For NiPdSiGe (Pmn2_1), the goal is a mean nearest-neighbour distance of 2.410 Å, with a tolerance of 0.001 Å. The setting to vary is the biaxial strain in the (001) plane, and each run is a CHGNet 0.3.0 calculation in the chgnet package. The available runs cover -0.8, 0, +0.8 and +1.6 % and nothing in between.

At 0 %, the first calculation yields 2.393 Å. So far the result is too low, and stretching a crystal usually moves its atoms apart. That points the search toward +0.8 %, where the value becomes 2.399 Å. The last two results, joined by a straight line, suggest about +2.27 %. At +1.6 %, the nearest setting on offer, the value is 2.410 Å. This result falls inside the tolerance, and the search stops here.

For reference, the runs appear below in the sequence in which they were made.

```
strain (%)  mean nearest-neighbour distance (Å)
0                                         2.393
0.8                                       2.399
1.6                                       2.410
```